The following question is considered: at which pressure is an electron mean free path at 300 K of 29.91 nm obtained for ScAs (rock salt), within 0.20 nm? It is answered by calculations with PBEsol in the unnamed code. The settings open to calculation are restricted to 0, 2, 4 and 8 GPa.

A value of 28.84 nm results from the first run, at 2 GPa.

This value is too low. Since a single run does not show in which direction to proceed, a second run is made at 4 GPa. It gives 29.78 nm. The target is thus met at 4 GPa, with 29.78 nm, after two runs.